The task is to find the share of Si replaced by Ge at which ZrHfCo4Si4 (Cmmm) has a lattice parameter b of 9.929 Å, to within 0.020 Å. I use PBEsol in VASP for the runs. Runs are possible at 0, 25, 50, 75 and 100 %, and at no settings outside this list.

My first run is at 25 % and gives 9.642 Å. The value is below the target. With a single run I cannot tell which direction raises it, so I try 75 % next and get 9.823 Å. The change helped but not enough. Going on to 100 %, I get 9.922 Å. The search is complete after three runs, as the result falls within the tolerance.